**Screening crystals of four elements for a target effective hole mass**

PBEsol calculations in the unnamed code, one candidate at a time, are used to find which of 10 crystals of four elements reaches an effective hole mass of 0.43 mₑ within 0.06 mₑ.

Earlier calculations give the band gap of each candidate:

| candidate | structure | band gap (eV) |
|---|---|---|
| Li3AlGa2O6 | C2/m | 4.486 |
| Zn6Te2SeS3 | Pmm2 | 1.088 |
| Al3GaIn2N6 | P3m1 | 0.764 |
| Sc2AlInO6 | R3 | 3.793 |
| Ca2Mg4Te3S3 | C2/m | 1.399 |
| KLaZnH6 | P3m1 | 1.342 |
| AlGa2Sb2As | C222_1 | 0.363 |
| Al3GaInN5 | R3m | 1.086 |
| Hf2NiPtGe2 | P-4m2 | 0.383 |
| ZrSi2GeO8 | Pm | 1.544 |

Earlier results for crystals of four elements show that a larger band gap mostly goes with a larger effective hole mass, which guides the choice.

The first candidate, Al3GaIn2N6, gives 0.63 mₑ.

The value is too high. AlGa2Sb2As, with a smaller band gap (0.363 eV), gives 0.08 mₑ.

Joining the last two results by a straight line gives a band gap of about 0.618 eV for the target. Hf2NiPtGe2, with 0.383 eV, is nearest and gives 0.47 mₑ.

The search stops here: this is the crystal sought.